Calculations with PBEsol in VASP are made one candidate at a time, to find which of 8 crystals of space group I-4 has a longitudinal speed of sound of 5.112 km/s, within 0.100 km/s. Each candidate's mean nearest-neighbour distance has been calculated before, and the values are listed below.

```
candidate   mean nearest-neighbour distance (Å)
Tl2CuAgTe4                                2.656
AlNO4                                     1.441
In2CdSe4                                  2.610
Ga2CdSe4                                  2.453
HfSnSe4                                   2.520
Al2CdSe4                                  2.440
ZnBeGeSnP4                                2.269
YTaSi2O8                                  1.741
```

Among crystals of space group I-4, a larger mean nearest-neighbour distance has mostly gone together with a lower longitudinal speed of sound in earlier results, and that pattern guides the search. First up is ZnBeGeSnP4, with a result of 5.986 km/s. Since the value is above the target, Ga2CdSe4 follows, its mean nearest-neighbour distance of 2.453 Å being larger. It returns 3.452 km/s. Joining the last two results with a straight line points to a mean nearest-neighbour distance of roughly 2.332 Å. That makes Al2CdSe4, with 2.440 Å, the next choice. It returns 3.746 km/s. In the end, no crystal turned up. Between 2.269 Å and 2.440 Å is where the mean nearest-neighbour distance of the sought crystal ought to fall, according to both the rule behind the search and the values obtained so far, but every candidate not yet tried lies outside that band. The best near miss was ZnBeGeSnP4, at 5.986 km/s.